Goal: find the strain along [100] under uniaxial stress at which the volume per atom of Si3GeSnC3 (Pmm2) equals 13.66 Å³ to within 0.02 Å³. Method: GFN1-xTB calculations in tblite. For this question, the set of allowed settings is fixed: -3, -1.5, 0, +1.5 and +3 %.

Run 1 is at 0 % and gives 13.76 Å³. The next run uses −3 % and gives 13.57 Å³. This choice follows from two facts: the value so far is too high, and stretching a crystal usually gives it more volume. A straight line through the last two runs reaches the target at about −1.6 %. The nearest available setting is −1.5 %, and it gives 13.67 Å³. This is within the tolerance, so the search ends.

For reference, the runs described so far are given below in the order of calculation.

```
strain (%)  volume per atom (Å³)
0                          13.76
−3                         13.57
−1.5                       13.67
```